Search over pressure for the lattice parameter a of KTi2BiO6 (Fm-3m)

This search looks for the pressure that gives KTi2BiO6 (Fm-3m) a lattice parameter a of 7.77 Å, with a tolerance of 0.01 Å. All runs use PBE+SOC in the unnamed plane-wave code. Runs are available only at 0, 2, 4, 6 and 8 GPa.

A first calculation at 0 GPa yields 7.86 Å.

It is known that pressure usually shortens the lattice parameters. The value so far being too high, 4 GPa was chosen next and gave 7.80 Å.

A linear estimate points to roughly 6.0 GPa, so the next run is at the nearest setting, 6 GPa. It gives 7.77 Å.

This is within the tolerance. The search ends after three runs.